Control of density in Bi2TeO6 (Cmce) by biaxial strain in the (100) plane

Using MACE-MPA-0+D3(BJ) in MACE 0.3.16, runs at several settings of the biaxial strain in the (100) plane are made until the density of Bi2TeO6 (Cmce) lies within 0.02 g/cm³ of 8.68 g/cm³. The available settings are limited to -3, -2, -1 and 0 %.

The search begins at 0 %, with a result of 8.59 g/cm³. So far the value is too low. The next setting, -1 %, is chosen on the side indicated by the fact that stretching a crystal usually lowers its density, and it gives 8.69 g/cm³. This run is within the tolerance, and the search concludes after two runs. Exactly 8.68 g/cm³ would require about -0.90 %, as interpolation between the runs shows.